The elastic constant C33 of crystals that contain lanthanum and the search for a wanted value

Which of 10 crystals that contain lanthanum has an elastic constant C33 of 106.26 GPa, within 9.00 GPa? To answer this, r2SCAN calculations are run in the unnamed plane-wave code on one candidate after another. The mean nearest-neighbour distance of each candidate, known from earlier calculations, is listed in the table below.

| candidate | structure | mean nearest-neighbour distance (Å) |
|---|---|---|
| LaGa2N3 | P-3m1 | 2.2535 |
| LaLuAl2O6 | P-3m1 | 1.9385 |
| LaScIn2O6 | P-6m2 | 2.1700 |
| LaMg7 | P4/mmm | 3.1491 |
| La2MnCdO6 | R-3 | 2.0332 |
| Ba2LaSbO6 | R-3 | 2.1917 |
| LaClO | P4/nmm | 2.6523 |
| La3ScGe3 | P-6m2 | 2.9633 |
| La2AsClF2 | P4mm | 2.6861 |
| LaAg3B2 | P6/mmm | 2.4794 |

Earlier results for crystals that contain lanthanum indicate that a larger mean nearest-neighbour distance mostly goes together with a lower elastic constant C33. The choice of candidates was based on this. As a starting point, La3ScGe3 is calculated, giving an elastic constant C33 of 67.74 GPa. This is too low, so a crystal with a smaller mean nearest-neighbour distance is tried next: La2AsClF2, whose mean nearest-neighbour distance is 2.6861 Å. It gives 109.13 GPa. With this result the search is complete: this crystal is the one that was looked for, and it took two runs to find it.